Task: pick out, from 10 crystals that contain boron, one with a Debye temperature of 1072.29 K (within 30.00 K). The Debye temperature comes from optB88-vdW runs in CP2K 2026.2, one crystal per run. The table below gives the known mean atomic mass of each candidate.

```
candidate         mean atomic mass (u)
BaB6 (Pm-3m)                        29
LaB6 (Pm-3m)                        29
BP (wurtzite)                       21
BP (zinc blende)                    21
SrB6 (Pm-3m)                        22
InBSb2 (R3m)                        92
HfB (rock salt)                     95
Al3BAs2P2 (P3m1)                    38
GaBP2 (P-4m2)                       36
TiB (rock salt)                     29
```

Earlier work on crystals that contain boron helps here. In those crystals, the Debye temperature mostly falls as the mean atomic mass rises. So we pick candidates accordingly. Our first choice is LaB6. The calculation gives 788.66 K. That is too low. So we pick a crystal with a lower mean atomic mass: BP (wurtzite), whose mean atomic mass is 21 u. It gives 1069.17 K. This crystal meets the target of 1072.29 K. The search is complete.